For VCrS4 (P2/m), the biaxial strain in the (001) plane giving a maximum atomic spin moment of 1.91 μB (within 0.02 μB) is determined by a series of PBE+D3(BJ) runs in GPAW. Calculations are available for -2, -1, 0, +1 and +2 % only.

The first calculation, at 0 %, results in 1.84 μB. This is too low, and the direction of the required change is not known from one run, so a second run is made at +2 %. It gives 2.00 μB. The target is estimated at about +0.9 % by a straight line through the last two points. A run at +1 %, the nearest available setting, gives 1.92 μB. The target is thus met within the tolerance after three runs.

For reference, the runs are collected below in chronological order.

\begin{tabular}{lr}
\hline
strain (\%) & max. spin moment of an atom (μB) \\
\hline
0 & 1.84 \\
2 & 2.00 \\
1 & 1.92 \\
\hline
\end{tabular}